I used PET-MAD-S 1.6 in UPET 0.3.1 to find which of 11 films that contain indium reaches a surface energy of 0.45 J/m². The tolerance was 0.04 J/m², and each run covered one candidate. Earlier calculations give the mean nearest-neighbour distance of each candidate. Here they are:

```
candidate         crystal structure    film  mean nearest-neighbour distance (Å)
InSb(110)               zinc blende  11.7 Å                                2.815
In2AsP(11-20)                   R3m   6.3 Å                                2.560
InBSbN(11-20)                   R3m   7.2 Å                                1.833
InAg3(11-20)                  P-6m2   4.6 Å                                2.798
InAg(11-20)                    P3m1   4.9 Å                                2.784
GaInSbAs(11-20)                 R3m   8.8 Å                                2.536
In2O3(0001)                    R-3c   7.3 Å                                2.063
GaInN2(11-20)                  P3m1   6.7 Å                                1.940
InTl(10-10)                    R-3m   4.0 Å                                3.056
ScAl2InN4(11-20)               P3m1   6.6 Å                                1.913
Ga3InAs4(010)                    Cm  10.4 Å                                2.463
```

Among films that contain indium, a larger mean nearest-neighbour distance mostly goes with a lower surface energy. That is what earlier results show. It guided my choice here.

The search began with In2AsP(11-20). That gives 0.69 J/m².

That is too high. So the next candidate has a larger mean nearest-neighbour distance: InAg3(11-20), at 2.798 Å. It gives 0.82 J/m².

The rule of thumb doesn't hold for InAg3(11-20). Its result moved away from the target, so mean nearest-neighbour distance is not the whole story. Since the last value is too high, the next candidate is InTl(10-10), with a larger mean nearest-neighbour distance of 3.056 Å. We obtain 0.40 J/m².

The result is below the target. I moved to a crystal with a smaller mean nearest-neighbour distance, InSb(110) with 2.815 Å. It comes out at 0.47 J/m².

So this is the crystal that meets 0.45 J/m².